## Minimum direct gap of CsLuTi2O6 (Amm2) as a function of pressure

Calculations with mBJ in VASP 6.6.1 determine the pressure at which the minimum direct gap of CsLuTi2O6 (Amm2) comes to 3.698 eV, within 0.007 eV. Structures used here come from an earlier relaxation with r2SCAN. The available settings are limited to 0, 1.5, 3, 4.5 and 6 GPa.

The run at 0 GPa comes first and gives 3.749 eV.

With the extreme setting, the first result was too high. The search therefore continued on the one remaining side with 3 GPa, which gave 3.666 eV.

A linear estimate from the last two results puts the target near 1.8 GPa. The closest setting is 1.5 GPa, which gives 3.702 eV.

This meets the target of 3.698 eV within the tolerance, and the search stops after three runs.